This search looks for a crystal among 10 crystals of space group P-6m2 that contain tin whose elastic constant C12 comes to 64.42 GPa, to within 2.00 GPa. Each is calculated in turn with MACE-MPA-0 in MACE.

Earlier calculations supply mean nearest-neighbour distance for all candidates, listed below.

```
candidate,mean nearest-neighbour distance (Å)
Mn3Fe3Sn2,2.5444
InNiSn2,2.7094
SiSn,2.4969
In2AuSn,2.9861
AgSn3,3.1139
Na2CdSnO4,2.1289
InAg6Sn,2.9783
Ta3Mn3Sn2,2.8108
ZnGa2SnO6,2.0096
Ag2AuSn,2.9323
```

Among crystals of space group P-6m2 that contain tin, earlier results link a larger mean nearest-neighbour distance to a lower elastic constant C12 in most cases. The search uses this to pick the next candidate. The first crystal calculated is ZnGa2SnO6, with an elastic constant C12 of 400.84 GPa. This is too high, so a crystal with a larger mean nearest-neighbour distance comes next: In2AuSn, whose mean nearest-neighbour distance is 2.9861 Å. It gives 40.17 GPa. Straight-line estimate for mean nearest-neighbour distance: 2.9204 Å. Of the remaining crystals, Ag2AuSn (2.9323 Å) comes closest. Result 59.24 GPa. The result is below target, so InNiSn2, with a smaller mean nearest-neighbour distance of 2.7094 Å, is next. It gives 50.02 GPa. Against expectation, InNiSn2 lands further from the target. So mean nearest-neighbour distance is not the only factor. Result too low. Next candidate Mn3Fe3Sn2, mean nearest-neighbour distance 2.5444 Å, smaller than before. Result 63.64 GPa. This crystal is the one the search was looking for.